Calculations with rev-vdW-DF2 in VASP 6.6.1 are used to find at which biaxial strain in the (0001) plane the effective electron mass of W2Se3S (P3m1) equals 0.43 mₑ, within 0.01 mₑ. Calculations are available only at -3.6, -2.4, -1.2 and 0 %.

A first run at 0 % yields 0.49 mₑ. At the first setting, which lies at the edge of the range, the value was too high. The search continues on the only side left, with -2.4 %, and the result is 0.43 mₑ. That is close enough to the target of 0.43 mₑ, and the search stops here.